Question: at which biaxial strain in the (001) plane does the strain normal to the plane of MgF2 (rutile) reach 1.08 %, within 0.10 %? Calculations with PW91 in GPAW answer it. Runs are possible only at -2, -1, +1 and +2 %.

The first try uses −2 % and yields 1.37 %. With the value too high, the search turns to +1 %, because a crystal that is stretched in a plane usually gets thinner across it. The run gives −0.61 %. The target lies between the results at −2 % and +1 %, so the next run uses −1 %, between the two. It gives 0.66 %. The target, 1.08 %, falls between two neighbouring settings, −2 % and −1 %. Neither result lies within the tolerance, so no setting fits. −2 % comes nearest with 1.37 %. By linear interpolation, the target corresponds to about −1.6 %.

In order of execution, the runs are as follows.

| strain (%) | normal strain (%) |
|---|---|
| −2 | 1.37 |
| 1 | −0.61 |
| −1 | 0.66 |